A target formation energy among crystals that contain potassium

The task is to identify which of 15 crystals that contain potassium reaches a formation energy of −1.10 eV/atom within 0.10 eV/atom. Calculations with PBEsol in VASP treat one candidate at a time. Earlier calculations provide the mean nearest-neighbour distance for all candidates. These values are collected below.

| candidate | structure | mean nearest-neighbour distance (Å) |
|---|---|---|
| KLi3I4 | Pm-3m | 3.15 |
| K4VBiCl12 | R-3m | 2.66 |
| KYSn2O6 | P4/mmm | 2.17 |
| RbK2TaO8 | I-4 | 1.85 |
| K2AuP | Cmcm | 2.83 |
| KCaZrTaO6 | F-43m | 2.17 |
| K2Li2TeS | Imma | 2.82 |
| KNa5P2 | P-6m2 | 2.88 |
| KSrFe4As4 | C2/m | 2.48 |
| RbKMg2F6 | P4/mmm | 2.17 |
| KLiTa2O6 | R32 | 2.07 |
| K2NaGaCl6 | Fm-3m | 2.63 |
| K2LiBiI6 | Fm-3m | 3.15 |
| KLuIrO4 | I4mm | 2.06 |
| Rb3KTa4O12 | Cm | 2.08 |

Earlier results for crystals that contain potassium show that those with a larger mean nearest-neighbour distance mostly have a higher formation energy. This guides the choice of candidates. The search starts with K4VBiCl12, whose formation energy comes out as −1.46 eV/atom. To raise the value, the next candidate is K2Li2TeS, with a larger mean nearest-neighbour distance of 2.82 Å. Its result is −1.14 eV/atom. This crystal matches the target −1.10 eV/atom, so the search stops here after two runs.